This section searches 11 crystals that contain gallium for an isotopically pure lattice thermal conductivity at 300 K of 26.33 W/(m K), within 2.00 W/(m K). Each candidate is calculated in turn with PBEsol in the unnamed code.

Previous calculations provide the Debye temperature of all candidates. The table below lists them.

```
candidate     structure  elastic Debye temperature (K)
AlGa4N5             R3m                          650.8
Ga2In5P7            R3m                          320.5
Mg2GaIn3O8         R-3m                          478.3
AlGa2InSb4         Amm2                          239.0
Ga7InSb8          F-43m                          236.2
AlGa2AsP2          Imm2                          412.7
Ga4In3As7           R3m                          279.6
Ga2In3N5           Imm2                          445.8
GaAs        zinc blende                          333.3
AlGaInP3           Imm2                          391.3
GaIn6P7             R3m                          306.2
```

Within crystals that contain gallium, the isotopically pure lattice thermal conductivity at 300 K is mostly higher where the Debye temperature is higher. This rule from earlier results directs the search.

The first run is for AlGaInP3. It gives 31.45 W/(m K). This result is too high. A crystal with a lower Debye temperature is therefore next. This is Ga2In5P7, with a Debye temperature of 320.5 K. It gives 26.64 W/(m K). The tolerance is met. The search ends after two runs.